Which strain along [010] under uniaxial stress gives MgSiO3 (Cmcm) a volume per atom of 8.12 Å³, within 0.01 Å³? To find out, we ran PBEsol calculations in the unnamed code at several settings. Only the settings -1, 0, +1 and +2 % were available for the runs.

We begin at +1 %, which yields 8.24 Å³. Because stretching a crystal usually gives it more volume, a result that is too high tells us which side of the range to try next. We therefore choose -1 % and obtain 8.12 Å³. This is within the tolerance, and the search ends with two runs in total.